This search looks for the biaxial strain in the (0001) plane at which the maximum atomic spin moment of MnTe (P6_3/mmc) comes to 3.96 μB, within 0.01 μB. Each run uses PBEsol in Quantum ESPRESSO 7.5. Only the values 0, +1.2, +2.4 and +3.6 % can be sampled in the calculations.

We start at 0 %. The result is 3.93 μB.

Run one used the outermost setting, and the value came out too low. The remaining settings are all on one side. The search moved to +1.2 %. This run gave 3.97 μB.

The target is reached at +1.2 %, where the value is 3.97 μB. This took two runs.